### Search for the shear strain between [110] and [001] that sets the mean nearest-neighbour distance of InN (zinc blende)

Using PBEsol+D3(BJ) in SIESTA, runs at several settings of the shear strain between [110] and [001] are made until the mean nearest-neighbour distance of InN (zinc blende) lies within 0.001 Å of 2.159 Å. Calculations are available only at 0, +2.25, +4.5 and +6.75 %.

A first calculation at 0 % gives 2.162 Å. Settings on only one side remain after the first run, at an extreme setting, returned a value that is too high. Running +2.25 % next gives 2.159 Å. The target value 2.159 Å is reached within the tolerance, which ends the search.